Locating the pressure at which Cs2TiCl6 (Fm-3m) reaches a target minimum direct gap

Calculations with PBE in FLEUR MaX-R8.1 determine at which pressure the minimum direct gap of Cs2TiCl6 (Fm-3m) comes to 2.215 eV within 0.006 eV. The crystal structures come from a prior relaxation with r2SCAN. The available settings are limited to 0, 2, 4 and 6 GPa.

The first run, at 0 GPa, gives 2.271 eV.

Because the first run already sits at the end of the available range and its result is too high, the search continues on the one remaining side with 2 GPa, which yields 2.227 eV.

A further step in the same direction, to 4 GPa, gives 2.199 eV.

Between 2 GPa and 4 GPa, two adjacent settings, the result passes the target of 2.215 eV, but neither run lands within the tolerance. We report 2 GPa as the closest, with 2.227 eV. Linear interpolation places the target at about 2.9 GPa.

The table below lists all runs described above in the order in which we performed them.

\begin{tabular}{lr}
\hline
pressure (GPa) & minimum direct gap (eV) \\
\hline
0 & 2.271 \\
2 & 2.227 \\
4 & 2.199 \\
\hline
\end{tabular}